Goal: a shear modulus of 19.1 GPa (tolerance 2.0 GPa) among 14 crystals of space group Pmm2 that contain lead. Method: SevenNet-l3i5 in SevenNet, one candidate per run.

I start from the formation energy of the candidates, which earlier calculations have already determined. The values are listed below.

```
candidate,formation energy (eV/atom)
SrHfTiPbO6,-2.8426
BaZr2PbO6,-2.8244
Pt4PbBi2Sb,-0.3188
Sc2Zn4CoPb4,-0.1117
BaHf2PbO6,-2.9702
Ti2SnPb3O9,-2.0060
TiSnPb2O6,-1.8398
Lu2Zn4CoPb4,-0.1217
SrZr2PbO6,-2.8146
CaTi2PbO6,-2.7247
TaAlPb2O6,-2.1975
Ge7Pb,0.0780
BaSn2PbO6,-1.7729
CdAg2Pb,0.0368
```

Among crystals of space group Pmm2 that contain lead, earlier results indicate that a higher formation energy usually comes with a lower shear modulus. This tells me which candidate to try.

I began with BaSn2PbO6, whose shear modulus I calculated as 77.2 GPa. To bring the value down, I picked Ge7Pb, with a higher formation energy (0.0780 eV/atom), and got 19.8 GPa. With this result inside the tolerance, I have found the crystal, after two runs.